This search goes through 12 crystals of space group P-6m2 to find a maximum zone-centre phonon frequency without LO shift of 521 cm⁻¹, within 10 cm⁻¹. We calculate the maximum zone-centre phonon frequency without LO shift with r2SCAN in VASP 6.6.1 for one crystal at a time.

The following table collects the volume per atom of the candidates, as earlier calculations give it.

| candidate | volume per atom (Å³) |
|---|---|
| SrAlSn | 29.27 |
| SrAlGe | 25.45 |
| CaAlGe | 22.89 |
| ScIn3C3 | 17.92 |
| BaAlPb | 33.80 |
| SrAlGa | 26.80 |
| Pb4Se3S | 35.16 |
| BaAlSi | 27.82 |
| BaAlSn | 32.51 |
| Sc3GaN4 | 12.91 |
| ScGa3C3 | 13.99 |
| BaAlGe | 28.43 |

The choice follows a trend from earlier results for crystals of space group P-6m2: those with a larger volume per atom mostly have a lower maximum zone-centre phonon frequency without LO shift.

A first calculation for SrAlGa yields 293 cm⁻¹.

Since the value is too low, we choose ScGa3C3, with a smaller volume per atom of 13.99 Å³. The calculation gives 611 cm⁻¹.

From a straight line through the last two results, the target corresponds to a volume per atom of about 17.62 Å³. Of the crystals left, ScIn3C3 (17.92 Å³) fits best and returns 527 cm⁻¹.

This value meets the target of 521 cm⁻¹, so the search has found its crystal.